How I picked one of the crystals that contain oxygen for its density

Here the goal is a density of 5.29 g/cm³, to within 0.20 g/cm³, among 12 crystals that contain oxygen. I did the calculations one by one with LDA in GPAW.

These are the candidates and their mean atomic mass, which I already had.

```
candidate         structure  mean atomic mass (u)
AlGaO3                 C2/m                 28.94
TiTaPb2O6            P4/mmm                 73.92
Al2O3                P3_121                 20.39
Ca2ZrO4              I4/mmm                 33.63
Ga2O3                P3_121                 37.49
ZnSnO2                 I4mm                 54.02
MgH2O2                P-3m1                 11.66
Lu2Ge2O5              P-3m1                 63.91
RbNbO3     cubic perovskite                 45.27
TaAlGe2O6             Fm-3m                 44.92
Na2O                 rutile                 20.66
Zr2SnPbO6              Pmm2                 60.44
```

Earlier results for crystals that contain oxygen suggest that the density is mostly higher when the mean atomic mass is higher. That guided my choice.

For Ca2ZrO4, my first candidate, the density is 4.07 g/cm³.

That is too low. The next candidate has a higher mean atomic mass. It is TaAlGe2O6, at 44.92 u, and it gives 6.84 g/cm³.

The straight line through the last two points hits the target around a mean atomic mass of 38.60 u. Ga2O3 is closest among the rest, with 37.49 u, and gives 4.76 g/cm³.

Short answer: I didn't find one. Based on the results so far and the rule behind the search, the crystal should have a mean atomic mass between 37.49 u and 44.92 u, and I have no untried candidate in that range. For reference, the closest was Ga2O3 with 4.76 g/cm³.